# Finding the biaxial strain in the (100) plane that gives BaSrNb2O6 (P4/mmm) a chosen density

We want the density of BaSrNb2O6 (P4/mmm) to come to 5.87 g/cm³, within 0.01 g/cm³, and ask which biaxial strain in the (100) plane achieves this. The answer comes from PBE calculations in Quantum ESPRESSO 7.5. Only the settings 0, +1, +2 and +3 % are open to calculation, and no values in between can be tried.

We begin at 0 % and obtain 6.14 g/cm³. So far the value is too high. Physics gives a clear hint here: stretching a crystal usually lowers its density. Following that hint, we move to +2 % and obtain 5.95 g/cm³. The last two points, joined by a straight line, reach the target at about +2.8 %. At +3 %, the nearest setting, the result is 5.87 g/cm³. This is within the tolerance, and the search ends here after three runs.

For reference, every run from the steps above is collected in the following table, in the order in which it was made.

```
strain (%)  density (g/cm³)
0                      6.14
2                      5.95
3                      5.87
```